Searching films with (001) faces that contain oxygen for a wanted electron affinity

We search 10 films with (001) faces that contain oxygen for an electron affinity of 4.3 eV, allowing 0.2 eV either way. One candidate at a time, the electron affinity is calculated with PBE+D3(BJ) in VASP. The atomic positions and cell shapes were relaxed in advance, using PBEsol. From earlier calculations, we already know the band gap of each candidate. The table below lists these values.

```
candidate     crystal structure    film  band gap (eV)
Ba2PbO4(001)             I4/mmm  19.9 Å           1.37
SiO2(001)              P4_32_12   7.0 Å           3.52
ZnO(001)              rock salt   8.5 Å           0.81
SiGeO4(001)                  C2  19.0 Å           2.82
KClO4(001)                 Pnma   3.6 Å           5.53
SrMgO2(001)                Pnma  16.3 Å           2.86
BeO(001)               P4_2/mnm  12.1 Å           5.52
GeSnO4(001)              P2_1/c   7.4 Å           0.94
KAgSiO3(001)               C2/c  10.0 Å           2.17
SnO2(001)                rutile   6.4 Å           0.84
```

We can use what earlier results tell us about films with (001) faces that contain oxygen. In these, the ones with a larger band gap mostly have a smaller electron affinity, and this steers the search.

Our first calculation is for KClO4(001), with a result of 1.8 eV. Too low. The next candidate should have a smaller band gap, so we pick SrMgO2(001), with 2.86 eV, and get 2.6 eV. That is too low, so next we take a crystal with a smaller band gap: Ba2PbO4(001), whose band gap is 1.37 eV. It gives 2.6 eV. We are too low, which points to a crystal with a smaller band gap. With 0.81 eV, ZnO(001) fits, and it gives 4.3 eV. That does it: ZnO(001) gives 4.3 eV, close enough to 4.3 eV, and we needed four runs.